## Finding the right strain along [0001] under uniaxial stress for a chosen density in Al5GaN6 (P3m1)

The question here is which strain along [0001] under uniaxial stress brings the density of Al5GaN6 (P3m1) to 3.79 g/cm³, within 0.01 g/cm³. We answer it with PBEsol calculations in VASP. The possible settings are -2.4, -1.2, 0, +1.2 and +2.4 %. Runs at other values are not an option.

A first calculation at 0 % yields 3.76 g/cm³. With the current value too low, we can use a simple physical fact. Stretching a crystal usually lowers its density. Following this, the search moves to -2.4 % and obtains 3.82 g/cm³. Drawing a straight line through the last two results puts the target near -1.2 %. We take -1.2 %, the closest setting on offer, and get 3.79 g/cm³. That is within the tolerance, so the search ends here after three runs.